The search concerns PbS (CsCl type): which volume per atom gives a pressure of 3.5 GPa, within 1.0 GPa? It is carried out with r2SCAN+D3(BJ) in the unnamed plane-wave code. Runs can be performed at the following settings only: 18.822, 19.763, 20.704, 22.586, 23.433 and 23.527 Å³.

The first run is made at 18.822 Å³. Result: 23.0 GPa. The value so far is too high. Since a smaller volume means a higher pressure, 20.704 Å³ was run next. It gave 10.8 GPa.

A straight line through the two latest results meets the target at about 21.830 Å³. The setting 22.586 Å³ is taken as nearest and gives 3.0 GPa. The target of 3.5 GPa is met within the tolerance. The search is complete after three runs.